This section determines the pressure required for Na2Se (antifluorite) to reach a phonon-limited electron mobility at 300 K of 112.6 cm²/(V s) within 1.0 cm²/(V s). All runs were performed in Quantum ESPRESSO 7.5 at the PBEsol level. For the mobility, the bands were fitted to HSE06 in VASP, and the electron–phonon couplings come from a GGA in Quantum ESPRESSO. No settings other than 0, 0.5, 1 and 2 GPa are accessible in the calculations.

The first setting tested was 0 GPa, giving 106.9 cm²/(V s).

The first run was made at the extreme end of the available settings, and its result was too low. Only settings on one side therefore remain, and 1 GPa was taken next. It gave 117.3 cm²/(V s).

From a straight line through the last two points, the target is expected at approximately 0.55 GPa, so the nearest available setting, 0.5 GPa, was used next, giving 112.9 cm²/(V s).

This lies within the tolerance, and the search was completed.